Which biaxial strain in the (100) plane gives Si7Sn (Pm) a volume per atom of 22.743 Å³, within 0.040 Å³? Runs with GFN1-xTB in tblite 0.8.0 settle the question. Calculations are available only at the following settings: -0.75, 0, +0.75 and +1.5 %.

The search begins at +0.75 %, with a result of 23.220 Å³.

Because stretching a crystal usually gives it more volume and the value so far is too high, -0.75 % is the setting to try next. It gives 22.720 Å³.

At -0.75 %, the result of 22.720 Å³ meets the target. In all, two runs were made.

Between the runs, an interpolated value of exactly 22.743 Å³ lies at about -0.681 %.